## LiGaPdF6 (P-31c): the biaxial strain in the (0001) plane required for a specified mean nearest-neighbour distance

Calculations with PET-OMat-S in UPET 0.3.1 were used to establish the biaxial strain in the (0001) plane at which LiGaPdF6 (P-31c) attained a mean nearest-neighbour distance of 1.973 Å, with a tolerance of 0.001 Å. The grid of settings comprised -1, 0, +1 and +2 % only.

A first calculation was made at -1 % and gave 1.969 Å. The result was too low. It is known that stretching a crystal usually moves its atoms apart. The search therefore moved to +1 %, and this run gave 1.978 Å. From the last two points, a linear estimate put the target at roughly -0.1 %. The closest setting, 0 %, was used next and gave 1.973 Å. This agreed with the target of 1.973 Å within the tolerance, and no more runs were needed after three runs.